A target ionisation energy among films with (11-20) faces

The aim of this search is to find which of 10 films with (11-20) faces has an ionisation energy of 5.17 eV, within 0.06 eV. The ionisation energy is calculated with PBE in SIESTA for one candidate at a time. Structural relaxation had been carried out with PBEsol before the properties were calculated.

For each candidate, the band gap is already known from earlier calculations. These values are listed below.

| candidate | crystal structure | film | band gap (eV) |
|---|---|---|---|
| AlGa3AsP3(11-20) | R3m | 9.7 Å | 0.87 |
| GaInSb2(11-20) | P3m1 | 4.5 Å | 1.35 |
| Al2SbP(11-20) | R3m | 4.1 Å | 1.88 |
| In2AsP(11-20) | P3m1 | 6.3 Å | 1.15 |
| Cd3HgTe3Se(11-20) | R3m | 9.1 Å | 1.41 |
| Sc3InN4(11-20) | R-3m | 8.0 Å | 0.48 |
| SrMoSnO6(11-20) | P312 | 8.0 Å | 1.41 |
| AlN(11-20) | wurtzite | 9.4 Å | 3.12 |
| LiNbO3(11-20) | R3c | 5.1 Å | 3.51 |
| Si3C(11-20) | P3m1 | 6.7 Å | 0.15 |

For films with (11-20) faces, it is known from earlier results that the band gap and the ionisation energy mostly rise together: those with a larger band gap tend to have a higher ionisation energy. This served as a guide in choosing.

For In2AsP(11-20), the first candidate, the ionisation energy is 5.25 eV.

Since the result lies above the target, the next candidate should have a smaller band gap. This is AlGa3AsP3(11-20), with 0.87 eV, and its calculation gives 5.20 eV.

Since this lies within the tolerance, the crystal in question is the one sought, and the search stops after two runs.